Target lattice parameter b of Ti3VO8 (C222): determination of the required share of Ti replaced by Hf

At which share of Ti replaced by Hf does the lattice parameter b of Ti3VO8 (C222) come to 9.330 Å, within 0.040 Å? This is answered by LDA calculations carried out in SIESTA. The settings available for runs are limited to 0, 33.3, 66.7 and 100 %.

Starting at 33.3 %, the result is 9.648 Å. Too high. A second run at 66.7 % is needed to establish the direction and gives 9.885 Å. Since the result moved away from the target, 0 % on the other side is taken next, with the result 9.318 Å. With this, 9.330 Å is matched within the tolerance after three runs, and the search is closed.